**Bulk modulus of ZrO2 (P2_1/c) as a function of pressure**

Target: a bulk modulus of 162.41 GPa for ZrO2 (P2_1/c), within 1.00 GPa. Setting varied: pressure. Method: PET-OMAD-S in UPET 0.3.1. The data set covers 0, 3, 6 and 12 GPa and no other settings.

First run: at 0 GPa, 157.43 GPa. The first run used a setting at one end of the range. Its result was too low. Only settings on one side are left. The next run uses 6 GPa and gives 173.91 GPa. By a straight line through the last two points, the target lies at about 1.8 GPa. Nearest setting: 3 GPa. Result: 162.32 GPa. This is close enough to 162.41 GPa. The search is complete.

Each run described above appears in the table below, in order.

| pressure (GPa) | bulk modulus (GPa) |
|---|---|
| 0 | 157.43 |
| 6 | 173.91 |
| 3 | 162.32 |